We now ask at which share of Zn replaced by Mg the volume per atom of ZnAlSbTe (R3m) reaches 28.655 Å³, to within 0.100 Å³, and we answer this with calculations using PET-OMat-S+D3(BJ) in UPET. Here the choice is limited: a run can be performed at 0, 33.3, 66.7 and 100 %, and at no other setting.

The first run, at 33.3 %, gives 29.419 Å³. The value is above the target, but from one run alone we cannot tell in which direction to go. A second run at 0 % gives 28.657 Å³. The result therefore lies close enough to the target of 28.655 Å³, and we stop after two runs.